### Finding the strain along [100] under uniaxial stress that gives Sb2S3 (C2/m) the wanted minimum direct gap

The question is at which strain along [100] under uniaxial stress the minimum direct gap of Sb2S3 (C2/m) reaches 2.060 eV, within 0.010 eV. We answer it with PBE0@PBE calculations in GPAW 26.7.0. Before these calculations, the crystal structures had already been relaxed with PBE+D3(BJ). Runs exist for -4.5, -3, -1.5 and 0 %. Those are the only settings we can pick from.

The first run, at 0 %, gives 2.191 eV. So the opening run was at the edge of the range, and it gave too high a value. There is no room to go further out, which means every remaining candidate is on one side. We take -3 % next and get 2.056 eV. That is within the tolerance, so the search ends here, after two runs.